The task was to find which of 12 crystals of space group P1 had a minimum direct gap of 1.89 eV, within 0.10 eV. The minimum direct gap was calculated with r2SCAN in the unnamed code for one candidate at a time.

Before the search, the mean nearest-neighbour distance of each candidate was collected from earlier calculations:

```
candidate      mean nearest-neighbour distance (Å)
TaNbS5                                       2.388
Zn2HgS3                                      2.356
ScAlCu2SeS3                                  2.311
Si3GeSeN4O                                   1.765
Si2GeN4                                      1.743
Zn2HgSe3                                     2.475
Mg4Se3S5                                     2.329
Zn2HgTe3                                     2.679
ZnAg2GeTe2Se2                                2.525
GeSnSeS3                                     2.279
Ag2H6SeSO10                                  1.348
ZnAu2GeTe2Se2                                2.471
```

Since earlier results for crystals of space group P1 mostly paired a larger mean nearest-neighbour distance with a smaller minimum direct gap, this was used to decide which candidate to try.

1. I started with TaNbS5, which gave 0.70 eV.
2. Because the result was too low, the search turned to a smaller mean nearest-neighbour distance. GeSnSeS3, with a mean nearest-neighbour distance of 2.279 Å, gave 2.35 eV.
3. From a straight line through the last two results, the target corresponded to a mean nearest-neighbour distance of about 2.309 Å. Among the candidates left, ScAlCu2SeS3 was nearest at 2.311 Å. Its result was 1.87 eV.

This identified the crystal that had been sought, so no more candidates were checked.